This section describes a search: at which biaxial strain in the (0001) plane does the minimum direct gap of GeSb4Te7 (P-3m1) come to 0.29 eV, within 0.01 eV? The calculations were done with GLLB-SC, using GPAW 26.7.0. Structural relaxation was done beforehand with rVV10. We can run the calculation at -2, -1, 0, +1 and +2 %, and at no other setting.

A first run at 0 % yields 0.39 eV. This is too high, and one run does not tell us which way to go, so a second run is made at +1 %. It gives 0.34 eV. The last two points, joined by a straight line, suggest about +2.0 %. We take the nearest available setting, +2 %, which gives 0.29 eV. That is close enough to the target of 0.29 eV, and the search stops after three runs.